Calculations with PBE in GPAW are used to determine the pressure at which Sb2TeS2 (I4/mmm) has a volume per atom of 24.4 Å³, within 0.1 Å³. Runs can be carried out at 0, 1.5, 3, 4.5 and 6 GPa, and at no other settings.

For the first run, at 6 GPa, the value obtained is 23.4 Å³. It is known that pressure lowers the volume per atom. With the current value too low, the search therefore continues at 4.5 GPa, where the result is 23.9 Å³. A straight line through the last two runs reaches the target at about 3.0 GPa. The nearest available setting is 3 GPa, which gives 24.4 Å³. In total three runs were needed, as this result falls within the tolerance.